The search concerns 13 films that contain indium. The aim is to find one with an ionisation energy of 6.6 eV ± 0.1 eV, calculating the candidates one at a time with PBE0@PBE in GPAW. The structures used here are those obtained by relaxation with r2SCAN.

Earlier calculations provide the following band gap for the candidates.

\begin{tabular}{lrrr}
\hline
candidate & crystal structure & film & band gap (eV) \\
\hline
In2O3(010) & Pbcn & 11.0 Å & 2.33 \\
InI(100) & Cmcm & 7.1 Å & 2.91 \\
AlGaIn2P4(010) & Cm & 6.1 Å & 1.95 \\
AlGa4InN6(010) & Cm & 14.7 Å & 3.58 \\
InHO2(100) & Pmn2\_1 & 8.3 Å & 3.85 \\
Al2GaInN4(100) & I-4 & 6.8 Å & 1.95 \\
Al2InN3(110) & Cmc2\_1 & 9.8 Å & 3.48 \\
AlGaIn4N6(010) & Cm & 15.3 Å & 2.29 \\
AlGaInN3(001) & P2\_1 & 9.8 Å & 3.48 \\
AlGaInAs3(010) & Imm2 & 6.2 Å & 1.58 \\
InAlSb2(11-20) & P3m1 & 6.7 Å & 1.71 \\
AlIn2AsP2(010) & Cm & 10.3 Å & 2.35 \\
Al2GaInSbAs3(010) & Cm & 10.4 Å & 2.04 \\
\hline
\end{tabular}

For films that contain indium, earlier results indicate that the ionisation energy is mostly higher where the band gap is larger. This serves as a guide.

For the first candidate, AlGaIn4N6(010), the calculated ionisation energy is 6.3 eV. The result falls short of the target. The next candidate should have a larger band gap, and AlIn2AsP2(010), at 2.35 eV, is chosen. It yields 6.0 eV. The result for AlIn2AsP2(010) moved away from the target, against the rule of thumb. The band gap is evidently not all that counts. The search continues. To raise the value, a candidate with a larger band gap is taken: InI(100), at 2.91 eV. The result is 5.9 eV. The rule of thumb fails for InI(100), whose result moved away from the target. The band gap is therefore only a partial guide, and the search continues. To raise the value, a candidate with a larger band gap is taken: AlGa4InN6(010), at 3.58 eV. The result is 7.2 eV. To bring the value down, a candidate with a smaller band gap is taken: Al2InN3(110), at 3.48 eV. The result is 6.6 eV. The search is complete. This crystal is the one that was looked for.